The pressure that gives HgSe (zinc blende) a chosen density

At which pressure does the density of HgSe (zinc blende) reach 8.13 g/cm³? A deviation of 0.01 g/cm³ is allowed. The runs use PBEsol in ABINIT. The settings at which a calculation may be performed are restricted to 0, 0.5, 1 and 2 GPa.

A first calculation at 2 GPa gives 8.35 g/cm³. So far the result was too high. It is known that pressure raises the density. That pointed to 1 GPa as the next setting. The run gave 8.21 g/cm³.

A linear estimate from the last two runs points to about 0.43 GPa. The run at 0.5 GPa is the nearest possible. Its value is 8.13 g/cm³. The target is 8.13 g/cm³, and this is within the tolerance. We stop here.

The next table gathers the runs. Each row is one run, in the order it was made.

| pressure (GPa) | density (g/cm³) |
|---|---|
| 2 | 8.35 |
| 1 | 8.21 |
| 0.5 | 8.13 |